**Setting the entropy at 298 K of CaF2 (fluorite) through the pressure**

For CaF2 (fluorite), find the pressure that gives an entropy at 298 K of 22.6 J/(K·mol of atoms), within 0.3 J/(K·mol of atoms). Method PBEsol, program Quantum ESPRESSO. Runs are possible only at 0, 4, 8 and 16 GPa.

At 0 GPa the result is 23.2 J/(K·mol of atoms). Since the first run already sat at an end of the range and came out too high, the search can only move the other way. 8 GPa gives 20.4 J/(K·mol of atoms). Between 0 GPa and 8 GPa the target is crossed. Next 4 GPa, giving 21.6 J/(K·mol of atoms). Between 0 GPa and 4 GPa the result crosses the target of 22.6 J/(K·mol of atoms), but both miss the tolerance, and there is no setting between them. Best result: 23.2 J/(K·mol of atoms), for 0 GPa. A straight line between the two reaches the target near 1.5 GPa.